**Dependence of the minimum direct gap of ScInO3 (R32) on biaxial strain in the (0001) plane**

The question is at which biaxial strain in the (0001) plane the minimum direct gap of ScInO3 (R32) reaches 3.210 eV, within 0.020 eV. Calculations with PBE in GPAW 26.7.0 answer it. Calculations are available only at -4.5, -3, -1.5 and 0 %, so the answer must be chosen from these settings.

The first run, at 0 %, gives 3.053 eV. The opening run, at the outermost setting, returned a value that is too low. The remaining candidates all lie on one side of it, so -1.5 % follows, with a result of 3.211 eV. This meets the target of 3.210 eV within the tolerance, and no further runs are needed.